## Screening crystals of space group P4/mmm that contain carbon for a given Fermi velocity

Which of 12 crystals of space group P4/mmm that contain carbon has a Fermi velocity of 8.498 ×10⁵ m/s, within 0.200 ×10⁵ m/s? We calculate the Fermi velocity one candidate at a time with WC in FLEUR MaX-R8.1. The crystal structures had been relaxed with PBEsol before these calculations. The mean atomic masses of the candidates, known in advance, are:

```
candidate  mean atomic mass (u)
TiMoCN                       42
ZrHfCN                       74
HfTiCN                       63
HfNbC2                       74
HfCrC2                       64
TiAlC2                       25
TaNbC2                       74
ZrTiCN                       41
TiSiCN                       25
ZrVC2                        42
TiTaCN                       64
ZrNbCN                       53
```

The choice is guided by earlier results for crystals of space group P4/mmm that contain carbon: where the mean atomic mass is higher, the Fermi velocity is mostly higher as well.

Starting with TiMoCN, we obtain 6.146 ×10⁵ m/s. The value is short of the target, so we pick HfCrC2, whose mean atomic mass is higher at 64 u. The calculation gives 3.160 ×10⁵ m/s. The result for HfCrC2 moved away from the target, against the rule of thumb, so the mean atomic mass is not all that counts. The search continues. Since the value is below the target, we turn to ZrHfCN, with a higher mean atomic mass of 74 u. It returns 8.489 ×10⁵ m/s. With this, the crystal that was looked for is found.